**Finding the right pressure for the lattice parameter a of TiSn3Se2S6 (C2)**

This search looks for the pressure that gives TiSn3Se2S6 (C2) a lattice parameter a of 12.579 Å, within 0.006 Å. Each run is a calculation with r2SCAN in VASP 6.6.1. The calculations could be run only at 0, 0.5, 1 and 1.5 GPa.

At 0 GPa, the first calculation yields 12.620 Å.

A known effect guides the next step: pressure usually shortens the lattice parameters. The value so far is too high. So the search moves to 0.5 GPa. That run gives 12.576 Å.

This meets the target closely enough, and the search ends.

Interpolation between the runs suggests that 0.466 GPa would give exactly 12.579 Å.